Strain along [001] under uniaxial stress needed for a chosen density in MgCu2 (cubic Laves)

This search finds the strain along [001] under uniaxial stress for which the density of MgCu2 (cubic Laves) equals 6.029 g/cm³ within 0.004 g/cm³. Calculations: PBEsol, the unnamed code. The available settings are 0, +1.5, +3 and +4.5 %. No other settings can be run.

First run: +1.5 %, giving 6.000 g/cm³. The current value is too low, and stretching a crystal usually lowers its density. We therefore try 0 % and get 6.027 g/cm³. At 0 %, the value is 6.027 g/cm³, close enough to 6.029 g/cm³. Total: two runs.